The question addressed is which of 10 crystals of three elements has a maximum zone-centre phonon frequency without LO shift of 141 cm⁻¹, within 30 cm⁻¹. The maximum zone-centre phonon frequency without LO shift is calculated one candidate at a time with PBEsol in VASP. Values of volume per atom from earlier calculations are given below for each candidate.

```json
[
  {"candidate": "CoRuMo2", "structure": "P4/mmm", "volume per atom (Å³)": 13.4},
  {"candidate": "CrNiSe2", "structure": "P-3m1", "volume per atom (Å³)": 15.5},
  {"candidate": "Ti3AuC", "structure": "Pm-3m", "volume per atom (Å³)": 14.1},
  {"candidate": "LuPd2Sb", "structure": "Heusler", "volume per atom (Å³)": 18.4},
  {"candidate": "Al4P3N", "structure": "Amm2", "volume per atom (Å³)": 17.5},
  {"candidate": "CdPbSe2", "structure": "R-3m", "volume per atom (Å³)": 25.3},
  {"candidate": "MgSb2O6", "structure": "P4_2/mnm", "volume per atom (Å³)": 11.3},
  {"candidate": "YAgS2", "structure": "R-3m", "volume per atom (Å³)": 20.3},
  {"candidate": "LiTaO3", "structure": "R3c", "volume per atom (Å³)": 10.5},
  {"candidate": "GaTlBi2", "structure": "P-4m2", "volume per atom (Å³)": 27.7}
]
```

The selection is guided by a trend seen in earlier results for crystals of three elements: where the volume per atom is larger, the maximum zone-centre phonon frequency without LO shift is mostly lower.

A first calculation was made for CoRuMo2, giving 254 cm⁻¹. Since the result was too high, Ti3AuC was chosen next for its larger volume per atom of 14.1 Å³. A value of 706 cm⁻¹ was obtained. Contrary to the rule of thumb, Ti3AuC gave a value further from the target, which shows that the volume per atom does not decide the matter alone. The search was then continued. Since the result was too high, CdPbSe2 was chosen next for its larger volume per atom of 25.3 Å³. A value of 152 cm⁻¹ was obtained. This is the crystal that was looked for, and no further candidates are examined. In total, three runs were required.